**Finding the biaxial strain in the (10-10) plane that gives TaNbCN (P3m1) a chosen mean nearest-neighbour distance**

Problem: find the biaxial strain in the (10-10) plane for which the calculated mean nearest-neighbour distance of TaNbCN (P3m1) lies within 0.001 Å of 2.024 Å. Method: PET-MAD-S 1.6, in UPET 0.3.1. Only the following settings are available for runs: -3.6, -2.4, -1.2 and 0 %.

A first calculation at 0 % yields 2.046 Å.

Our current result is too high. We know that stretching a crystal usually moves its atoms apart, and this tells us to move to -1.2 %. There the value is 2.037 Å.

A straight line through the last two runs reaches the target at about -2.9 %. The nearest available setting is -2.4 %, which gives 2.029 Å.

The linear estimate from the last two runs is about -3.1 %. The nearest setting we can use is -3.6 %, and it yields 2.024 Å.

The value falls within the tolerance, so no further runs are needed. In all, the search took four runs.